The search covers 13 crystals of two elements, with a target density of 6.84 g/cm³ and a tolerance of 0.10 g/cm³. The density of one candidate at a time is calculated with PW91 in GPAW. The mean atomic mass of each candidate is already known and is listed below.

```
candidate  structure  mean atomic mass (u)
CdS         wurtzite                  72.2
FeO        rock salt                  35.9
CdSe        wurtzite                  95.7
GaP         wurtzite                  50.3
GaN         wurtzite                  41.9
SnSb       rock salt                 120.2
TaS2       CdI2 type                  81.7
TiO2        P4_2/mnm                  26.6
SiC           P6_3mc                  20.0
AlN         wurtzite                  20.5
CuO          WC type                  39.8
SnO2          rutile                  50.2
MoTe2       P6_3/mmc                 117.0
```

The choice of candidates follows a trend seen in earlier results for crystals of two elements, where a higher mean atomic mass mostly goes with a higher density.

1. Candidate 1 is GaP, and the result is 3.94 g/cm³.
2. The result is too low. The next candidate, SnSb, has a higher mean atomic mass (120.2 u) and gives 6.80 g/cm³.

The search ends here, since this crystal meets the target within the tolerance.